## Finding the shear strain between [100] and [010] that gives Ni5PdSn2 (Pmm2) a desired mean nearest-neighbour distance

The aim here is to find the shear strain between [100] and [010] at which Ni5PdSn2 (Pmm2) has a mean nearest-neighbour distance of 2.563 Å to within 0.002 Å. We address this with rev-vdW-DF2 in CP2K 2026.2. Runs are available at 0, +2.25, +4.5 and +6.75 % and at no other settings.

The first run, at 0 %, gives 2.584 Å.
Because the first run was already at a limit of the range and came out too high, the remaining choices all fall on one side. +2.25 % was next in line and produced 2.574 Å.
A straight line through the last two runs reaches the target at about +4.7 %. The nearest available setting is +4.5 %, which gives 2.563 Å.
The result falls within the tolerance, so this setting is the one we keep.